The aim of this search is a band gap of 2.17 eV within 0.08 eV among 12 crystals of space group R-3m. The band gap of each candidate was calculated individually with WC in GPAW 26.7.0. From earlier calculations, I have the following values of formation energy for the candidates.

| candidate | formation energy (eV/atom) |
|---|---|
| NbMo | 0.260 |
| RbBiS2 | -0.816 |
| KLuS2 | -1.904 |
| Fe6SiPb | 0.046 |
| Ni2SeS | -0.262 |
| YAlN2 | -1.385 |
| BaSnTe2 | -0.967 |
| RbBiTe2 | -0.591 |
| Cd2SeS | -0.506 |
| InFe6Si | -0.067 |
| MgZnO2 | -2.075 |
| Mg2SeS | -1.391 |

For crystals of space group R-3m, earlier calculations show that the band gap mostly falls as the formation energy rises: a higher formation energy usually comes with a smaller band gap. This guided my choice.

For the first candidate, Cd2SeS, the calculation gives 0.00 eV.

To raise the result, I turned to MgZnO2, which has a lower formation energy of -2.075 eV/atom. Its result is 2.59 eV.

A linear estimate from the last two points gives a formation energy of about -1.821 eV/atom, so I chose KLuS2, whose formation energy of -1.904 eV/atom is the nearest among the remaining candidates. This gives 2.12 eV.

That is within the tolerance of the target, and I stopped the search at this crystal.